### Finding the strain along [111] under uniaxial stress that gives BP (zinc blende) a chosen minimum direct gap

For BP (zinc blende), we look for the strain along [111] under uniaxial stress that gives a minimum direct gap of 4.08 eV, accepting a deviation of 0.02 eV. The runs are done with VASP at the G0W0@PBE level. Structural relaxation was done beforehand, with PBEsol. Each run must use one of the settings -3, -2, -1 and 0 %. Other settings are not available.

The starting point is 0 %, with a result of 4.33 eV.

The first run used a setting at one end of the available range, and its result came out too high. Only settings on one side are left to try, so the next run uses -2 %. It gives 4.09 eV. The result is within the tolerance, which completes the search. In total we made two runs.